# A target minimum direct gap among crystals with the zinc-blende structure

The aim is to find, among 11 crystals with the zinc-blende structure, a crystal whose minimum direct gap is 3.365 eV within 0.100 eV. Each candidate is calculated in turn with HSE06 in VASP. The following values of mean nearest-neighbour distance for the candidates come from earlier calculations.

```
candidate  mean nearest-neighbour distance (Å)
GaP                                       2.36
SiC                                       1.88
CdSe                                      2.66
BAs                                       2.07
SiGe                                      2.40
GaAs                                      2.46
CdS                                       2.55
CdTe                                      2.84
SiSn                                      2.60
BP                                        1.96
ZnS                                       2.35
```

Earlier results for crystals with the zinc-blende structure show that those with a larger mean nearest-neighbour distance mostly have a smaller minimum direct gap, and this guides the choice.

The first calculation, for SiGe, gives 2.612 eV. That lies below the target. Choosing a smaller mean nearest-neighbour distance leads to ZnS, at 2.35 Å, which gives 3.303 eV. It is therefore the crystal that was sought, and no further candidates need checking.